In this example we wanted to know at which pressure the elastic constant C11 of AlH3 (R-3c) reached 225 GPa, within 7 GPa. We answered this with PBEsol calculations in Quantum ESPRESSO. We could only run calculations at 0, 5, 10, 15 and 20 GPa, so we limited the search to these settings.

The first run, at 0 GPa, gave 87 GPa.

We had started at one end of the range, and the result there was already too low. Because no setting lay further out on that side, the search could only continue in the other direction. The next run used 5 GPa and returned 127 GPa.

The last two runs defined a straight line, which met the target at about 17.2 GPa. We chose 15 GPa as the nearest setting, and it gave 192 GPa.

A straight line through the last two runs reached the target at about 20.1 GPa. The nearest setting available was 20 GPa, which gave 222 GPa.

That was close enough, and the search ended here.